The question here is at which pressure the band gap of SnC (zinc blende) reaches 0.98 eV, to within 0.03 eV. We answer it with revPBE+SOC calculations in GPAW. The crystal structures were relaxed beforehand with PBE. Any answer must be taken from the settings that can actually be run, which are 0, 4, 8 and 12 GPa.

The first run, at 0 GPa, gives 0.59 eV. The first run used the setting at one end of the range, and its value came out too low. That leaves only the settings on one side, so 4 GPa is tried next. It gives 0.76 eV.

From a straight line through the last two runs, the target should lie near 9.2 GPa. A run at 8 GPa, the nearest setting on offer, gives 0.90 eV. A straight line through the last two runs reaches the target at about 10.3 GPa. The nearest available setting is 12 GPa, which gives 1.03 eV. Between the neighbouring settings 8 GPa and 12 GPa the result crosses 0.98 eV, but neither run is within the tolerance, so no available setting will do. The closest result is 1.03 eV, from 12 GPa. A linear estimate places the target at about 10.5 GPa.